The aim of this series is to determine at which biaxial strain in the (001) plane the minimum direct gap of AlSb (zinc blende) reaches 1.435 eV, within 0.010 eV. Calculations with PBE+D3 in PySCF 2.15.1 are used to answer this. The geometries were not relaxed in the present calculations. They had been relaxed earlier with PBEsol. It should be noted that results can be obtained only at 0, +0.5, +1 and +1.5 %.

The initial run was made at +1.5 % and produced 1.363 eV.
The starting setting was the most extreme one available. Its value fell short of the target. Settings on the far side do not exist, so the search moved the other way. With +0.5 %, the value is 1.507 eV.
On a straight-line estimate through the last two results, the target lies at about +1.00 %. The next run was therefore made at +1 %, the nearest possible setting, and gave 1.434 eV.
The result is within the tolerance, so no further runs are required.